We search 12 crystals of space group R3 for a minimum direct gap of 3.96 eV, within 0.10 eV, calculating one candidate at a time with WC in GPAW 26.7.0. The geometries were taken from an earlier relaxation with PBE. The table below gives the known mean atomic mass of every candidate.

```
candidate  mean atomic mass (u)
NaLiNb2O6                 31.17
Zr3Sn3N8                  52.99
LuAl2GaO6                 39.47
Ga2InN3                   49.38
Li2TaNbS6                 48.01
CsLiNb2O6                 42.17
Zr3Ge3N8                  43.12
Cd2GeSnO6                 51.22
CaCdSn2O6                 48.59
Al3GaO6                   24.67
Ta2PbO6                   73.90
ScAlIn2O6                 39.76
```

Among crystals of space group R3, a higher mean atomic mass has mostly gone with a smaller minimum direct gap in earlier results, and the search uses this as a guide.

For the first candidate, Zr3Ge3N8, the minimum direct gap comes out as 1.26 eV. This lies below the target. With its lower mean atomic mass of 24.67 u, Al3GaO6 is calculated next and gives 4.54 eV. From a straight line through the two latest results, the target corresponds to a mean atomic mass of roughly 27.93 u. Among the remaining crystals, NaLiNb2O6 (31.17 u) is closest. Its result is 3.99 eV. This crystal meets the target of 3.96 eV within the tolerance, and the search stops.